**Finding the share of Ge replaced by Si that gives SrGaGeH (P3m1) a wanted lattice parameter c**

We want the lattice parameter c of SrGaGeH (P3m1) to be 4.869 Å, within 0.001 Å, and vary the share of Ge replaced by Si to get there. The calculations use PBEsol in VASP 6.6.1. Only the following settings can be run: 0, 33.3, 66.7 and 100 %.

Starting at 100 %, the value comes out as 4.851 Å.

Next run: 33.3 %, which gives 4.864 Å. It was chosen because the first run used a setting at one end of the range and gave too low a value, so all remaining candidates lie on one side.

A straight line through the last two runs reaches the target at about 8 %. The nearest available setting is 0 %, which gives 4.869 Å.

With this, the target 4.869 Å is met within the tolerance. The search is complete.